This problem asks for the biaxial strain in the (0001) plane that brings the mean nearest-neighbour distance of GaBAsN (P-6m2) to 1.898 Å, within 0.002 Å. Each run is a PET-OMAD-S+D3(BJ) calculation in UPET. Runs are possible at -1, -0.5, 0, +0.5 and +1 %, and at no intermediate or other setting.

The initial calculation at 0 % yields 1.889 Å.

With the value too low, the choice of the next setting follows from physics: stretching a crystal usually moves its atoms apart. The run at +0.5 % gives 1.899 Å. The target is thus met within the tolerance, and the search concludes after two runs.